# Setting the band gap of B (R-3m) by biaxial strain in the (10-10) plane

At which biaxial strain in the (10-10) plane does the band gap of B (R-3m) reach 1.904 eV, within 0.004 eV? Calculations with HSE06@PBE in GPAW 26.7.0 answer this question. Geometries come from an earlier relaxation with PBEsol. Calculations can only be run at -2.4, -1.6, -0.8 and 0 %.

Starting at -0.8 %, the calculation yields 1.870 eV.

Since the value is too low and the direction is not yet known, a second run follows at -2.4 %, giving 1.818 eV.

The last two runs, joined by a straight line, point to about +0.25 %. Taking the nearest setting, 0 %, gives 1.901 eV.

Since the result falls within the tolerance of the target, the search ends.

For reference, the complete set of runs is tabulated here in chronological order.

| strain (%) | band gap (eV) |
|---|---|
| -0.8 | 1.870 |
| -2.4 | 1.818 |
| 0 | 1.901 |